Out of 15 crystals of space group Pm-3m that contain oxygen, we want the one with an elastic constant C11 of 179.37 GPa, within 8.00 GPa. Candidates are calculated in turn with MACE-MPA-0, using MACE 0.3.16. The table shows the formation energy of every candidate, taken from earlier calculations.

```
candidate  formation energy (eV/atom)
Sr3SiO                         -1.353
Na3IO                          -1.368
Sr3SnO                         -1.566
La3MgO                         -1.245
SnPb3O                         -0.366
Mg3CuO4                        -2.287
Sc3AlO                         -1.523
BaEu3O4                        -2.765
Ti4O                           -1.118
Ca3SnO                         -1.691
Sr3GaO                         -1.275
Mg3CdO4                        -2.290
NbO                            -2.078
Ca3SiO                         -1.533
Ba3PbO                         -1.404
```

In earlier results for crystals of space group Pm-3m that contain oxygen, the elastic constant C11 was mostly lower where the formation energy was higher. This tells us which candidate to try next. Starting with Mg3CdO4, we get 224.91 GPa. Too high, which points to a higher formation energy. NbO, at -2.078 eV/atom, gives 457.37 GPa. The result for NbO moved away from the target, against the rule of thumb, so formation energy is not all that counts. We continue. Since that is too high, we choose SnPb3O, with a higher formation energy of -0.366 eV/atom, and obtain 98.33 GPa. Too low, which points to a lower formation energy. Ti4O, at -1.118 eV/atom, gives 179.46 GPa. So this crystal is the one we were looking for.